Screening crystals that contain oxygen for a target maximum zone-centre phonon frequency without LO shift

Question: which of 14 crystals that contain oxygen has a maximum zone-centre phonon frequency without LO shift of 621.01 cm⁻¹, within 30.00 cm⁻¹? The maximum zone-centre phonon frequency without LO shift is calculated for one candidate at a time with PET-OMat-S+D3(BJ) in UPET 0.3.1.

Listed below is the mean atomic mass of each candidate, known in advance.

```
candidate	mean atomic mass (u)
Ta2NbSbO10 (Pmm2)	53
Sr2VGaO6 (Fm-3m)	39
BaTiO3 (cubic perovskite)	47
CoAgO2 (R-3m)	50
MgMn2O8 (P-3m1)	24
TaNb2AsO10 (P-4)	43
SiO2 (P3_121)	20
PbO (P4/nmm)	112
SnO2 (rutile)	50
Ti2TaVO8 (Cm)	38
ZrO2 (P4_2/nmc)	41
Sr2PdO3 (Immm)	55
H10C15O2 (P-1)	8
HgO (Pnma)	108
```

For crystals that contain oxygen, earlier results link a higher mean atomic mass to a lower maximum zone-centre phonon frequency without LO shift in most cases. The choice of candidates follows that trend.

The first candidate is Ta2NbSbO10, and its maximum zone-centre phonon frequency without LO shift comes out as 858.93 cm⁻¹. That is too high, so a crystal with a higher mean atomic mass is next: Sr2PdO3, with a mean atomic mass of 55 u. It gives 624.38 cm⁻¹. Since this crystal fits, the search stops after two runs.